## Selecting from crystals that contain tin by their minimum direct gaps

Which of 16 crystals that contain tin has a minimum direct gap of 4.7 eV, within 0.2 eV? To find out, the minimum direct gap is calculated with mBJ in VASP 6.6.1 for one candidate at a time. The structures used here are those obtained from a preceding relaxation with r2SCAN.

For every candidate the mean atomic mass is known in advance. The values are given below.

```
candidate      structure  mean atomic mass (u)
SrZr2SnO6         P4/mmm                 48.48
TaIrSn      half-Heusler                163.96
SnS2               I-42d                 60.94
ZrSnPb2Se6            Cm                109.82
Ba2TiSnO6         P4/mmm                 53.72
Si5Ge5Sn2             Cm                 61.75
In2Cd3SnO8            Cm                 58.11
BaSn2PbO6         P4/mmm                 67.79
SnS                 Cmcm                 75.38
Sn5PbTe6            C2/m                130.53
SnSiO4              P2_1                 35.13
SrSnO3            P6_3mc                 50.87
SiGe2SnO8           Cmmm                 35.00
SrAl2SnO6          I-42m                 35.63
ZrSnPb2O6             Pm                 72.03
Ba2TiSnO6          Fm-3m                 53.72
```

In the search that follows, one guide is the trend seen earlier for crystals that contain tin: where the mean atomic mass is higher, the minimum direct gap is mostly smaller.

1. The first candidate is Ba2TiSnO6 (P4/mmm), whose minimum direct gap comes out at 3.6 eV.
2. Below the target as it is, this result calls for a crystal with a lower mean atomic mass. The choice falls on SnSiO4, with 35.13 u, which gives 4.7 eV.

The crystal sought is therefore this one, found within the tolerance of the target after two runs.